Selection of a crystal with a specified electron affinity from films with (010) faces that contain antimony

It was to be determined which of 15 films with (010) faces that contain antimony has an electron affinity of 4.023 eV within 0.030 eV. Candidates were calculated one after the other using GPAW at the PBEsol level. For each candidate, the band gap was determined in earlier calculations. These values are listed in the following table.

| candidate | crystal structure | film | band gap (eV) |
|---|---|---|---|
| BiSbSe3(010) | Cc | 14.9 Å | 0.66 |
| Al2In3SbAs4(010) | Cm | 8.5 Å | 1.00 |
| Bi2Sb2Te3Se3(010) | C2/m | 6.3 Å | 0.15 |
| Al2GaInSb4(010) | Cm | 4.4 Å | 1.19 |
| Ga2In2SbAs3(010) | Cm | 8.5 Å | 0.89 |
| In6Sb2AsP3(010) | Cm | 19.5 Å | 0.34 |
| Al6Sb3As2P(010) | Cm | 18.7 Å | 0.42 |
| Al2InSbAs2(010) | Imm2 | 8.5 Å | 0.52 |
| AlGaInSb3(010) | Cm | 13.3 Å | 0.62 |
| Ga4InSb2As3(010) | Cm | 4.2 Å | 1.25 |
| In3Sb2P(010) | Imm2 | 13.4 Å | 0.34 |
| Cd2SbAs(010) | – | 8 Å, Sb at the surface | 0.47 |
| BiSbTe2Se(010) | Cm | 4.2 Å | 1.16 |
| GaIn2BiSb2(010) | Imm2 | 4.6 Å | 0.55 |
| OsSbSe(010) | P2_1/c | 12.6 Å | 0.20 |

Among films with (010) faces that contain antimony, a larger band gap has mostly been found together with a smaller electron affinity in earlier results. The choice of the next candidate is guided by this.

For Bi2Sb2Te3Se3(010), calculated first, the result was 4.667 eV.

The value exceeds the target. Accordingly, Al2In3SbAs4(010), whose band gap is larger at 1.00 eV, was calculated next and yielded 4.051 eV.

The target of 4.023 eV is thus met within the tolerance, and the search is concluded after two runs.